This search goes through 12 crystals of space group P-43m looking for a minimum optical phonon frequency of 129 cm⁻¹ (tolerance 3 cm⁻¹). Each candidate is calculated on its own, using MACE-MPA-0 in MACE.

The table below gives the bulk modulus of each candidate, taken from earlier calculations.

```
candidate,bulk modulus (GPa)
Cu3Sb2P4,64.11
Mg4Cu4AsP3,77.83
GaIn3As4,54.24
Ni4N,169.43
NaSrIn3P4,46.92
Al4PN3,152.64
GdY3Ni4Sb4,96.53
Zr3GeO8,230.16
Ga3In5Au4,56.97
SiGe7,75.20
V4GaNi4Si3,152.09
Mg3Ni3P4,93.03
```

The choice is guided by earlier results for crystals of space group P-43m, where a higher bulk modulus mostly came with a higher minimum optical phonon frequency.

Starting with NaSrIn3P4: 52 cm⁻¹.

Too low, so we chose V4GaNi4Si3, with a higher bulk modulus of 152.09 GPa. It gives 128 cm⁻¹.

That matches 129 cm⁻¹ within the tolerance, so this is our crystal.